I search for the biaxial strain in the (100) plane that gives Ca4SnPbO8 (P2/m) a minimum direct gap of 2.704 eV (tolerance 0.006 eV), calculating with r2SCAN in VASP. I can only run the calculations at -3, -2, -1 and 0 %.

Starting point: 0 %, giving 2.575 eV. With the first run at an end of the range and its value too low, only settings on one side remain. I tried −1 % and got 2.624 eV. The linear estimate from the last two runs is about −2.6 %. Nearest setting available: −3 %. Result: 2.703 eV. That is within the tolerance. At −3 % the value is 2.703 eV, reached after three runs.